**The strain normal to the plane of ZnO (rock salt) as a function of biaxial strain in the (001) plane**

The task is to find the biaxial strain in the (001) plane that brings the strain normal to the plane of ZnO (rock salt) to −0.899 % within 0.200 %. To this end, calculations were performed with PBEsol in VASP. Calculations can be carried out only at the following settings: -1.6, -0.8, +0.8 and +1.6 %.

The initial run was made at −0.8 % and produced 0.973 %. It is established that a crystal that is stretched in a plane usually gets thinner across it. Given that the value so far is too high, the next setting to examine is +0.8 %, and its result is −0.925 %. The result is within the tolerance, so no further runs are required.